Among 9 crystals that contain aluminium, one with a shear modulus of 113.21 GPa (tolerance 3.00 GPa) is wanted. Candidates are calculated singly with LDA in VASP.

Earlier calculations give the following values of formation energy for the candidates.

```
candidate           formation energy (eV/atom)
AlRu (P2_13)                             -0.47
TaAlPb2O6 (P4/mmm)                       -2.58
LiAlSe2 (R-3m)                           -1.07
Ca2TaAlO6 (P4/mmm)                       -3.42
TaAl2Ni (I-4m2)                          -0.22
AlP (zinc blende)                        -0.61
AlAuO2 (R-3m)                            -2.24
Al2SbAs (R3m)                            -0.26
AlCuO2 (R-3m)                            -2.42
```

In earlier results for crystals that contain aluminium, the shear modulus is mostly lower where the formation energy is higher. The search relies on this within these crystals. For LiAlSe2, the first candidate, the calculated shear modulus is 41.85 GPa. That is too low, so a crystal with a lower formation energy comes next: Ca2TaAlO6, with a formation energy of -3.42 eV/atom. It gives 112.43 GPa. The search therefore ends here, with this crystal as the one sought.